Find, among 14 crystals that contain aluminium, one with a minimum direct gap of 1.533 eV within 0.200 eV. Each candidate is calculated in turn with PBE in CP2K 2026.2. Structures: relaxed with PBEsol before the calculations reported here.

The candidates, with their known mean atomic mass:

| candidate | structure | mean atomic mass (u) |
|---|---|---|
| Al5Ga3N8 | Pm | 29 |
| AlGaO3 | R3c | 29 |
| AlIn3N4 | Pm | 53 |
| AlGa4Sb5 | R3m | 91 |
| LaYAl2O6 | Imm2 | 38 |
| Al2In3As5 | Imm2 | 77 |
| AlGaB2N4 | Cm | 22 |
| Al2In3Sb5 | Imm2 | 101 |
| ScAlIn2O6 | R3 | 40 |
| Al2GaInN4 | P4/mmm | 37 |
| ScAlO3 | R3c | 24 |
| AlGaInP3 | Imm2 | 51 |
| GaAlAs2 | P-4m2 | 62 |
| Al2In3P5 | Imm2 | 55 |

Guide: in earlier results for crystals that contain aluminium, the minimum direct gap is mostly smaller where the mean atomic mass is higher.

1. We start with ScAlO3: 4.865 eV.
2. The result is above the target, so we move to a higher mean atomic mass and take Al2In3As5, at 77 u. Result: 0.465 eV.
3. A linear estimate places the target at about 64 u in mean atomic mass. Of the remaining crystals, GaAlAs2 (62 u) is nearest. Result: 1.058 eV.
4. A straight line through the last two results puts the target at a mean atomic mass of about 50 u. Of the crystals left, AlGaInP3 comes nearest (51 u), and it gives 1.494 eV.

This is the crystal sought, found after four runs.